Which biaxial strain in the (0001) plane gives Al3In2N5 (R-3m) the wanted density

Using UPET with PET-OMAD-S, we vary the biaxial strain in the (0001) plane for Al3In2N5 (R-3m) until its density comes to 6.103 g/cm³, within 0.020 g/cm³. We can run the calculation at -1.2, 0, +1.2 and +2.4 %, but not at any other setting.

Starting from 0 %, the calculation returns 6.346 g/cm³. The value so far is too high. Since stretching a crystal usually lowers its density, the next run moves to +1.2 %. It gives 6.214 g/cm³. A linear estimate from the last two runs puts the target near +2.2 %. We run at +2.4 %, the closest available setting, and obtain 6.090 g/cm³. That meets the target of 6.103 g/cm³ within the tolerance. The search ends after three runs.